The aim was a band gap of 4.76 eV for Mg2SiGeO6 (R3), with a tolerance of 0.02 eV, reached by varying the biaxial strain in the (0001) plane. All runs were done in Quantum ESPRESSO at the PBE level. All crystals were taken in structures that had already been relaxed with PBEsol. Runs were available for -0.5, 0, +0.5 and +1 %, and only for these.

The run at 0 % came first and yielded 4.67 eV. The value was below the target. With one run only the direction was unknown, so -0.5 % was tried next, giving 4.77 eV. This lay close enough to 4.76 eV, and the search was ended after two runs. Interpolation between the runs put exactly 4.76 eV at about -0.450 %.